The density of Hf3NbO8 (C222) should come to 6.7 g/cm³, within 0.2 g/cm³. The share of Hf replaced by V that achieves this is sought with PBEsol in VASP 6.6.1. Runs are possible only at 0, 33.3, 66.7 and 100 %.

The first run, at 66.7 %, gives 5.7 g/cm³. That is too low. One run cannot show which way to go, so a second one follows at 33.3 %. It gives 6.7 g/cm³. Here the search ends, since the result is within the tolerance.